Which crystal has a change in volume per atom of 2.5 %, within 0.2 %? There are 16 point defects in crystals that contain tungsten to choose from. We calculate the change in volume per atom for one at a time, with rVV10 in the unnamed code. We already know the distance to the site's neighbours of every candidate from earlier calculations. The values are as follows.

\begin{tabular}{lrrr}
\hline
candidate & crystal structure & defect & mean distance to neighbours (Å) \\
\hline
Ti3WTe8 & P-6m2 & As-doped, cell of 48 atoms & 2.585 \\
W3MoTe4Se4 & Pm & Sb-doped, cell of 24 atoms & 3.009 \\
W3MoSe8 & P-6m2 & I-doped, cell of 48 atoms & 2.839 \\
Ta2W2TeS7 & P3m1 & V-doped, cell of 48 atoms & 2.549 \\
Zr2TiWTe8 & P-1 & Ta-doped, cell of 36 atoms & 2.875 \\
W2Mo2Te5Se2S & Cm & As-doped, cell of 24 atoms & 2.580 \\
NbWSe3S & Pmm2 & Sb-doped, cell of 24 atoms & 2.703 \\
WMo3Te8 & Pmm2 & I-doped, cell of 24 atoms & 2.826 \\
WMo3Te4Se4 & P3m1 & Sb-doped, cell of 36 atoms & 2.812 \\
NbWSeS3 & Cm & Br-doped, cell of 24 atoms & 2.667 \\
Hf3WSe8 & Pmm2 & As-doped, cell of 24 atoms & 2.661 \\
Re3WO12 & Pmm2 & 4.17\% N & 1.703 \\
WMoTe3S & P3m1 & Hf-doped, cell of 24 atoms & 2.712 \\
WMo3Te7Se & P3m1 & 16.7\% Bi & 3.166 \\
WSe2 & P6\_3/mmc & As-doped, cell of 24 atoms & 2.563 \\
W2Se3S & P3m1 & N-doped, cell of 24 atoms & 2.030 \\
\hline
\end{tabular}

What do earlier results tell us? For point defects in crystals that contain tungsten, the change in volume per atom is mostly larger when the distance to the site's neighbours is larger. We pick candidates with this in mind. The search begins with I-doped WMo3Te8, which gives 0.1 %. The value is below the target. The next candidate should have a larger distance to the site's neighbours. We take WMo3Te7Se with 16.7% Bi, whose distance to the site's neighbours is 3.166 Å. The result is 3.7 %. Draw a straight line through the last two points. It meets the target near a distance to the site's neighbours of 3.053 Å. The closest remaining candidate is Sb-doped W3MoTe4Se4 (3.009 Å). The result is 2.6 %. This crystal is the one we were looking for.